To find which of 10 crystals that contain platinum reaches an elastic constant C11 of 279.50 GPa within 7.00 GPa, we ran WC calculations in SIESTA, one candidate at a time.

From earlier calculations we had the following values of mean nearest-neighbour distance for the candidates.

| candidate | mean nearest-neighbour distance (Å) |
|---|---|
| Li2Pt (P6/mmm) | 2.493 |
| Pt3Ru (Cu3Au type) | 2.749 |
| CuPtSn2 (P-3m1) | 2.671 |
| InPt3 (Cu3Au type) | 2.835 |
| Ti2Pt (antifluorite) | 2.622 |
| PtTeS (F-43m) | 2.496 |
| PtSn2 (fluorite) | 2.816 |
| Al2Pt (antifluorite) | 2.574 |
| Cu2Pt (antifluorite) | 2.478 |
| Ga2Pt (antifluorite) | 2.582 |

We used a trend from earlier results for crystals that contain platinum: those with a larger mean nearest-neighbour distance mostly have a higher elastic constant C11.

The search began with Al2Pt. Its elastic constant C11 was 178.20 GPa. This was too low, so a crystal with a larger mean nearest-neighbour distance came next: CuPtSn2, whose mean nearest-neighbour distance is 2.671 Å. It gave 138.36 GPa. Against the rule of thumb, CuPtSn2 took the result further from the target. The mean nearest-neighbour distance alone did not decide it, and we continued. Since the result was too low, we chose InPt3, with a larger mean nearest-neighbour distance (2.835 Å). Its result was 283.52 GPa. It was within the tolerance, so this crystal was the one sought and the search stopped.